The question was which of 13 crystals that contain platinum had a mean nearest-neighbour distance of 2.607 Å, within 0.020 Å. The mean nearest-neighbour distance was calculated for one candidate at a time with PET-OMat-S in UPET. Each candidate's mean atomic mass had been known before the search and is given here.

| candidate | mean atomic mass (u) |
|---|---|
| MnFe2Ni5Pt4 (Pmm2) | 103 |
| Ni3PtAs8 (R-3) | 81 |
| AuPt (R-3m) | 196 |
| MnFe4Co2Pt (P4/mmm) | 74 |
| Ga2CuPt (P4/mmm) | 100 |
| NiPd2PtSi2 (P-4m2) | 87 |
| FeNiPdPt (Pmmm) | 104 |
| Hg3PtTeSe3 (P4/mmm) | 145 |
| AlPtW6 (Pm-3) | 166 |
| NiPd2PtSi2Ge2 (Pm) | 84 |
| CoNiPdPt (Pm) | 105 |
| AgPt3 (Cmmm) | 173 |
| MnAl5Co2NiPt (Pm) | 56 |

Earlier results for crystals that contain platinum showed that those with a higher mean atomic mass mostly had a larger mean nearest-neighbour distance, and this guided the choice of candidates.

The first candidate was MnFe2Ni5Pt4, whose mean nearest-neighbour distance came out as 2.566 Å.

Since the value fell short of the target, the next candidate was CoNiPdPt, with a higher mean atomic mass of 105 u. Its result was 2.615 Å.

With this result the crystal sought was found, and no further candidates were calculated.